Search among films that contain tellurium for a target work function

Among 16 films that contain tellurium, the search looks for a work function of 4.55 eV, allowing 0.03 eV. Each candidate is calculated separately with PBEsol in Quantum ESPRESSO. Known values of the mean nearest-neighbour distance, from previous calculations, for all candidates:

| candidate | crystal structure | film | mean nearest-neighbour distance (Å) |
|---|---|---|---|
| CrTe(11-20) | NiAs type | 6.1 Å | 2.6953 |
| Ge5Te2O8(100) | – | 11 Å, Te at the surface | 2.0274 |
| HgTe(100) | I-4m2 | 14.7 Å | 2.9776 |
| PdTe(10-10) | NiAs type | 14.4 Å | 2.7511 |
| MnNiTe2(11-20) | R-3m | 7.6 Å | 2.5835 |
| PtTeSe(11-20) | P3m1 | 5.9 Å | 2.5109 |
| ZrSiTe(100) | P4/nmm | 9.3 Å | 2.7298 |
| NiTe(10-10) | NiAs type | 10.3 Å | 2.5765 |
| IrTe2(010) | C2/m | 4.0 Å | 2.5257 |
| TeSe(110) | P4/mmm | 14.3 Å | 2.8287 |
| SnPb2Te2Se(11-20) | P-3m1 | 6.6 Å | 3.0134 |
| PtTeS(11-20) | P3m1 | 5.8 Å | 2.4310 |
| InTe(101) | I4/mcm | 10.7 Å | 2.8829 |
| RhTe2(100) | Pnnm | 5.4 Å | 2.5528 |
| TlMo3Te3(0001) | P6_3/m | 4.6 Å | 2.7403 |
| Li2GaPTe(110) | P4/mmm | 5.0 Å | 2.5289 |

Earlier results for films that contain tellurium show that those with a larger mean nearest-neighbour distance mostly have a smaller work function. This guides the choice of candidates.

1. The search starts with PdTe(10-10), which gives 4.83 eV.
2. Too high. A crystal with a larger mean nearest-neighbour distance is chosen, HgTe(100) (2.9776 Å), and gives 4.57 eV.

This matches 4.55 eV within the tolerance. The search ends here.